### Matching a target maximum zone-centre phonon frequency without LO shift within crystals of space group Pm

The task is to find, among 17 crystals of space group Pm, one with a maximum zone-centre phonon frequency without LO shift of 778.26 cm⁻¹ to within 40.00 cm⁻¹. I run PET-OMat-S in UPET 0.3.1 for one candidate after another. For every candidate, the mean atomic mass is known in advance and given below.

| candidate | mean atomic mass (u) |
|---|---|
| Y4Ga3BN8 | 43.0 |
| Fe2Co2BC | 42.1 |
| Cd3Pt3SnSb | 145.4 |
| Hf3NiSi4 | 88.3 |
| GePb3C2 | 119.7 |
| ScInN2 | 46.9 |
| AlAuIr3B7 | 73.0 |
| AlGa5As6 | 68.8 |
| Pt4RuMoSi6 | 95.5 |
| ScAl3Ga4N8 | 32.3 |
| CoRuSiGe | 65.2 |
| NiIrSiGe | 87.9 |
| AlAgTe2 | 97.5 |
| Zr3NiSi4 | 55.6 |
| Y2GaBN4 | 39.3 |
| Co3PtGe4 | 82.8 |
| Co9CuAg2 | 67.5 |

Earlier results for crystals of space group Pm show that those with a higher mean atomic mass mostly have a smaller value of maximum zone-centre phonon frequency without LO shift. I use this to choose the next candidate.

My first run is for GePb3C2, and the result is 465.47 cm⁻¹.

Below the target. A crystal with a lower mean atomic mass comes next, Pt4RuMoSi6 with 95.5 u, giving 419.70 cm⁻¹.

The result for Pt4RuMoSi6 moved away from the target, against the rule of thumb, so the mean atomic mass is not all that counts. I continue the search. Since the value is too low, the next choice is CoRuSiGe, with a lower mean atomic mass of 65.2 u. Its result is 429.14 cm⁻¹.

The result is below the target. Next is ScAl3Ga4N8, with a lower mean atomic mass of 32.3 u, which gives 751.18 cm⁻¹.

This is the crystal I was looking for, so the search ends here.